This search aims to identify, among 10 crystals of the NiAs type, one whose lattice parameter a equals 2.8729 Å within 0.0600 Å. The lattice parameter a of each candidate is computed individually with r2SCAN in VASP 6.6.1.

The mean atomic mass is already known for each candidate and is listed in the following table.

| candidate | mean atomic mass (u) |
|---|---|
| MoN | 55 |
| SiC | 20 |
| CuBi | 136 |
| MgBi | 117 |
| PtSi | 112 |
| SnSe | 99 |
| NiSb | 90 |
| HgS | 116 |
| NiBi | 134 |
| NiAs | 67 |

Earlier results for crystals of the NiAs type show that those with a higher mean atomic mass mostly have a larger lattice parameter a. This guides the choice of candidates.

The first candidate is NiSb, with a calculated lattice parameter a of 3.9252 Å. As the value is too high, a candidate with a lower mean atomic mass is selected, namely SiC, with 20 u. Its result is 2.8568 Å. The calculation for SiC gives 2.8568 Å, which meets the target of 2.8729 Å. In total, two runs were required.